Band gap of ZrSO (P4/nmm) tuned by biaxial strain in the (001) plane

Calculations with G0W0@PBE in VASP were used to find the biaxial strain in the (001) plane that brought the band gap of ZrSO (P4/nmm) to 1.702 eV, within 0.010 eV. The crystal structures had been relaxed with PBE before these calculations. Only the settings -1.5, -0.75, 0, +0.75 and +1.5 % were available for runs.

Run 1 was made at 0 % and gave 1.637 eV. Too low. With only one point the direction was not known, so a second run followed at -1.5 %, giving 1.505 eV.

The last two results, joined by a straight line, put the target near +0.74 %. The next run was at +0.75 %, the closest available, and gave 1.700 eV. That met the target within the tolerance. The search was closed after three runs.

The full list of runs, in order of execution, is given below.

| strain (%) | band gap (eV) |
|---|---|
| 0 | 1.637 |
| -1.5 | 1.505 |
| 0.75 | 1.700 |